Calculations with PBEsol in VASP 6.6.1 are used to find at which biaxial strain in the (001) plane the volume per atom of TiW2Si5Ge (I4mm) equals 14.215 Å³, within 0.030 Å³. Calculations are available only at 0, +1, +2 and +3 %.

Starting at 0 %, the result is 13.770 Å³.

The value found up to this point is too low. Stretching a crystal usually gives it more volume, so the search moves to +2 %, where the result is 14.205 Å³. The target is reached within the tolerance, and the search finishes here.